At which biaxial strain in the (001) plane does the effective hole mass of Sr2ZrO4 (I4/mmm) reach 1.445 mₑ, within 0.005 mₑ? Calculations with r2SCAN in GPAW 26.7.0 answer this. Runs can be performed at -4.5, -3, -1.5 and 0 % and at no other setting.

Starting at 0 % gives 1.539 mₑ. With the first run at an extreme setting giving too high a value, the search can continue on one side only. It continues with −1.5 %, which gives 1.512 mₑ. A straight line through the last two runs reaches the target at about −5.2 %. The nearest available setting, −4.5 %, gives 1.445 mₑ. The result is within the tolerance, so the search stops here, after three runs.